For ZrO2 (P4_2/nmc), the aim is to find the share of Zr replaced by Hf at which the density comes to 10.650 g/cm³ within 0.200 g/cm³. Calculations with MACE-MPA-0+D3(BJ), carried out in MACE 0.3.16, settle the matter. The calculations, however, can be carried out only at the settings 0, 25, 50, 75 and 100 %, and the answer must therefore be sought among these values.

At 0 %, the starting point, the result is 5.916 g/cm³. The search began at an end of the available settings, where the result proved too low. With every remaining option on the opposite side, the natural next step was 50 %, and it produced 8.164 g/cm³. This is closer, though not yet close enough, so we continue in the same direction to 75 %, where the result is 9.344 g/cm³. The change was in the right direction but fell short, and a run at 100 %, further along, gives 10.570 g/cm³. The value is within the tolerance, so the search stops at this point.